Selecting a crystal from the crystals that contain iron by its net spin moment per atom

Among 13 crystals that contain iron, we searched for one with a net spin moment per atom of 1.58 μB, within 0.06 μB, calculating one candidate at a time with VASP 6.6.1 at the PBE level.

The following table collects the densities of states near the Fermi level of the candidates, which are known from earlier calculations.

\begin{tabular}{lr}
\hline
candidate & DOS within 0.2 eV of the Fermi level (states/eV per atom) \\
\hline
VFeNi3Pt3 (P-4m2) & 0.89 \\
FePd (NiAs type) & 0.84 \\
CaFeSO (Cmcm) & 0.61 \\
Sr2FeOsO6 (P4/mmm) & 0.44 \\
Fe3Co (Cu3Au type) & 1.31 \\
MnFe3Co2 (P-3m1) & 0.93 \\
YFe2B2 (I4/mmm) & 0.73 \\
TiFe3B4 (Pm) & 0.60 \\
MnFeSn4 (I422) & 0.62 \\
Fe5CoRh4 (P4/m) & 0.96 \\
Fe3Ni3Pt2 (Pmmm) & 0.70 \\
Fe3Co3Ni4 (P4mm) & 0.82 \\
MnFe3Pt4 (I4/mmm) & 0.91 \\
\hline
\end{tabular}

Earlier results for crystals that contain iron show that those with a higher density of states near the Fermi level mostly have a larger net spin moment per atom. This guides the choice among the candidates. We began with Fe5CoRh4, whose net spin moment per atom comes out as 2.12 μB. Being too high, this led us to a candidate with a lower density of states near the Fermi level, namely Fe3Co3Ni4 (0.82 states/eV per atom), for which the calculation gives 1.55 μB. Since this lies within the tolerance, this crystal is the one that was looked for, and two runs were needed in all.